# Which biaxial strain in the (110) plane gives Cd3Hg2Se5 (I-4m2) the required volume per atom

PET-OMat-S calculations in UPET locate the biaxial strain in the (110) plane that gives Cd3Hg2Se5 (I-4m2) a volume per atom of 29.79 Å³, within 0.04 Å³. The available runs cover -3.6, -2.4, -1.2 and 0 % and no settings in between.

The first run, at -3.6 %, gives 29.50 Å³. The current result is too low, and stretching a crystal usually gives it more volume. The search therefore tries -1.2 % next and obtains 30.04 Å³.

From the last two runs, a linear estimate gives about -2.3 %. The closest setting is -2.4 %, and it gives 29.78 Å³. That result meets the tolerance, and the search ends after three runs.

The following table collects all runs from this study in the order they were carried out.

| strain (%) | volume per atom (Å³) |
|---|---|
| -3.6 | 29.50 |
| -1.2 | 30.04 |
| -2.4 | 29.78 |